The task is to find the biaxial strain in its plane that brings the minimum direct gap of GaTe (single layer) to 1.76 eV within 0.03 eV. To this end, calculations were performed with LDA in CP2K 2026.2. Runs are possible at 0, +0.8, +1.6 and +2.4 % and at no other settings.

The initial run was made at 0 % and produced 2.01 eV. The first run used the setting at one end of the range, and its value came out too high. That leaves only the settings on one side, so +0.8 % is tried next. It gives 1.82 eV. As the last step did not go far enough, though in the right direction, the next setting was +1.6 %. It produced 1.65 eV. Although the target of 1.76 eV lies between the results of the neighbouring settings +0.8 % and +1.6 %, neither result is within the tolerance, and the search concludes here. The closest is +0.8 %, with 1.82 eV. A linear estimate between the two results puts the target near +1.08 %.